## Finding the biaxial strain in the (100) plane that gives Li2CoRhO4 (C2/m) a target volume per atom

At which biaxial strain in the (100) plane does the volume per atom of Li2CoRhO4 (C2/m) reach 8.74 Å³, within 0.01 Å³? You answer this with PET-OMat-S calculations in UPET. For this task, you pick your runs from -1.5, -1, -0.5 and 0 % and from nothing else.

The first run, at 0 %, gives 8.92 Å³. So far the result is too high. We know that stretching a crystal usually gives it more volume. This tells us which side to search, and the next run uses -0.5 %, which gives 8.86 Å³. A straight line through the last two runs reaches the target at about -1.50 %. The nearest available setting is -1.5 %, which gives 8.74 Å³. The value is within the tolerance, and the search ends after three runs.